# Screening crystals that contain ruthenium for formation energy

The target is a formation energy of -0.8807 eV/atom, within 0.1000 eV/atom, among 11 crystals that contain ruthenium. Each candidate is calculated in turn with PBEsol, using VASP 6.6.1. Known values of the mean nearest-neighbour distance from earlier calculations are collected for all candidates here.

| candidate | structure | mean nearest-neighbour distance (Å) |
|---|---|---|
| Al4CuRu | P4/mmm | 2.5173 |
| CuRu | CsCl type | 2.5253 |
| CuRu | R-3m | 2.6108 |
| ZrRuN2 | R-3m | 2.1740 |
| Co3Ru2Mo | P3m1 | 2.4980 |
| Zn2Co2Ru2SiGe | P-4m2 | 2.4930 |
| Ca3LiRuO6 | R-3c | 2.0682 |
| KLaZrRuO6 | F-43m | 2.1364 |
| Cr2FeRuN | P4/mmm | 2.0124 |
| Sr4TiRuO8 | Cmmm | 2.0974 |
| Ta3Ru5W2 | P4/mmm | 2.7057 |

For crystals that contain ruthenium, earlier results show that the formation energy is mostly higher where the mean nearest-neighbour distance is larger. This rule guides which candidate comes next. A first calculation, for CuRu (R-3m), yields 0.3081 eV/atom. Too high a value calls for a smaller mean nearest-neighbour distance. The candidate Zn2Co2Ru2SiGe, with 2.4930 Å, is calculated next and gives -0.2813 eV/atom. With the result too high, ZrRuN2 is chosen for its smaller mean nearest-neighbour distance of 2.1740 Å. It returns -0.9129 eV/atom. The search ends here, since this crystal meets the target of -0.8807 eV/atom.